**Which strain along [110] under uniaxial stress gives In5Bi3 (I4/mcm) the wanted uniaxial stress**

Using PBE in GPAW, I searched for the strain along [110] under uniaxial stress at which In5Bi3 (I4/mcm) has a uniaxial stress of 0.218 GPa, to within 0.040 GPa. The available runs cover -1.5, -0.75, +0.75 and +1.5 % and nothing in between.

My first calculation is at -0.75 %. It gives -0.267 GPa. At this point the value was too low, and it is known that more stretching needs more tensile stress. Following that, I tried +0.75 %, which gave 0.239 GPa. This lies close enough to the target of 0.218 GPa, and I stopped after two runs.